### Finding the pressure that gives AlNiRu2 (Heusler) a chosen change in volume per atom

The question is which pressure brings the change in volume per atom of AlNiRu2 (Heusler) to -0.793 %, within 0.100 %. Calculations with SevenNet-l3i5 in SevenNet answer it. Runs are possible only at 2, 4, 6 and 8 GPa.

Run one is at 4 GPa. It gives -1.617 %.

The value falls short of the target. One run cannot show which way to go. A second run at 2 GPa gives -0.825 %. This meets the target of -0.793 % within the tolerance. The search stops after two runs.